## Looking for the right Debye temperature among crystals that contain nitrogen

We are looking for a crystal with a Debye temperature of 521.31 K, within 10.00 K, among 9 crystals that contain nitrogen. The Debye temperature of each candidate is calculated with r2SCAN in the unnamed plane-wave code, one by one. Here is the known mean atomic mass for each candidate:

| candidate | mean atomic mass (u) |
|---|---|
| GaIn2N3 (P3m1) | 56.9 |
| Al2GaIn3N6 (P31m) | 46.0 |
| Nb3MoN4 (P-6m2) | 53.8 |
| Ge2N2O (Cmc2_1) | 37.9 |
| VWN2 (Imm2) | 65.7 |
| AlIn3Sb3N (P3m1) | 93.8 |
| Hf2SN2 (P6_3/mmc) | 83.4 |
| VMoN2 (Imm2) | 43.7 |
| AlGaAsN (P222_1) | 46.4 |

The choice is guided by a pattern seen earlier in crystals that contain nitrogen. Those whose mean atomic mass is higher mostly have a lower Debye temperature.

1. The first candidate is AlGaAsN, with a Debye temperature of 467.30 K.
2. The result is below the target, so we turn to a crystal with a lower mean atomic mass, namely Ge2N2O (37.9 u), which gives 520.33 K.

That matches the target of 521.31 K, so this crystal is the one the search was after.